# Screening crystals that contain selenium for a target shear modulus

This search looked for a crystal among 10 crystals that contain selenium whose shear modulus was 5.5 GPa to within 1.0 GPa. Each candidate was calculated separately with PBE in VASP.

Earlier calculations had already given volume per atom for every candidate. These values are listed below.

| candidate | volume per atom (Å³) |
|---|---|
| ZnAlGaSe4 (I-4) | 24.972 |
| Zn2Hg2SeS3 (P3m1) | 24.313 |
| YPbPSe (P4/mmm) | 26.104 |
| GaCuSeS (Cc) | 20.862 |
| MgHgTeSe (R3m) | 31.895 |
| CdSe (P6_3/mmc) | 28.407 |
| Mg2Hg2TeSe2S (Pm) | 29.319 |
| K8SeO3 (Pm-3m) | 26.701 |
| HfSe2 (I-42d) | 35.619 |
| Mg4Te3Se (P3m1) | 32.456 |

Candidates were picked using a trend seen in earlier results for crystals that contain selenium, where those with a larger volume per atom mostly showed a lower shear modulus.

For the first candidate, MgHgTeSe, the calculated shear modulus was 13.8 GPa. Since the last result exceeded the target, HfSe2 was tried next, as its volume per atom of 35.619 Å³ was larger. It gave 5.4 GPa. This crystal was within the tolerance of the target, and the search ended after two runs.